## Finding the pressure that gives Zn2SeS (R3m) a chosen lattice parameter a

At which pressure does Zn2SeS (R3m) reach a lattice parameter a of 3.855 Å, within 0.004 Å? We answer this with PET-MAD-S 1.6 calculations in UPET 0.3.1. Only the settings 0, 1.5, 3 and 4.5 GPa are available for runs.

A first run at 0 GPa returns 3.909 Å. It is known that pressure usually shortens the lattice parameters. As the current value is too high, the search moves to 3 GPa and obtains 3.855 Å. This lies within the tolerance of the target, so the search ends after two runs.